The aim here is to find which of 8 crystals of four elements has a formation energy of -2.739 eV/atom within 0.050 eV/atom, calculating the formation energy with PBEsol in VASP for one candidate at a time.

Known from earlier work, the mean nearest-neighbour distance of each candidate appears in the table below.

```
candidate,structure,mean nearest-neighbour distance (Å)
RbNa3Li4O4,Pm,2.093
Ga2Cu2SeS3,C2,2.289
BaCoPtAs2,I-4m2,2.619
MgSc2SnO6,P-6m2,2.000
Bi2Sb2P3I3,Cm,2.706
Hg4SnTeS4,R3m,2.743
Ga2Ag2SeS3,C2,2.356
Sr2Sc2As2C,P-6m2,2.642
```

Earlier results for crystals of four elements show that those with a larger mean nearest-neighbour distance mostly have a higher formation energy, and this guided the choice of candidates.

For BaCoPtAs2, the first candidate, the calculated formation energy is -0.628 eV/atom. Since the result lies above the target, the next candidate has a smaller mean nearest-neighbour distance. It is MgSc2SnO6, at 2.000 Å, and it gives -2.735 eV/atom. That matches -2.739 eV/atom within the tolerance, so this crystal is the one being looked for.